Finding the biaxial strain in its plane that gives As2Te3 (single layer) a chosen minimum direct gap

We want to know at which biaxial strain in its plane the minimum direct gap of As2Te3 (single layer) comes to 0.45 eV, allowing a deviation of 0.01 eV. Calculations with WC in GPAW give the answer. The structures used here come from an earlier relaxation with r2SCAN, not with the method of the present calculations. You may choose only among 0, +1.2, +2.4 and +4.8 %, since no other settings can be run.

We start at 0 %. This gives 0.67 eV.

The first run was made at an extreme setting, and the result was above the target. This leaves settings on one side only. We therefore try +1.2 % next and obtain 0.61 eV.

From the last two runs, a linear estimate gives about +4.4 %. The run at +4.8 %, the nearest setting available, yields 0.45 eV.

This is within the tolerance, so the search ends after three runs.